The band gap of crystals of space group P-42m that contain oxygen and the search for a target value

We want to find which of 9 crystals of space group P-42m that contain oxygen has a band gap of 1.752 eV, within 0.080 eV. We calculate the band gap for one candidate at a time with PBE in the unnamed code. Each candidate's volume per atom is known from earlier calculations. The values are as follows.

| candidate | volume per atom (Å³) |
|---|---|
| LiAgO | 15.002 |
| ZrHf3O8 | 11.435 |
| LiInO | 17.163 |
| InAgO | 21.067 |
| NaSrLaTi4PbO12 | 12.075 |
| NaSr2LaTi4O12 | 11.989 |
| BaSr3Sn4O12 | 13.942 |
| NaCa2LaTi4O12 | 11.621 |
| InCuO | 17.949 |

Among crystals of space group P-42m that contain oxygen, a larger volume per atom mostly goes with a smaller band gap, according to earlier results. This guides which candidate I pick next.

1. We start with LiAgO, whose band gap comes out at 0.822 eV.
2. With the result below the target, we turn to a smaller volume per atom. The candidate NaSrLaTi4PbO12 has a volume per atom of 12.075 Å³ and gives 1.728 eV.

The search stops here, after two runs, because this crystal meets the target closely enough.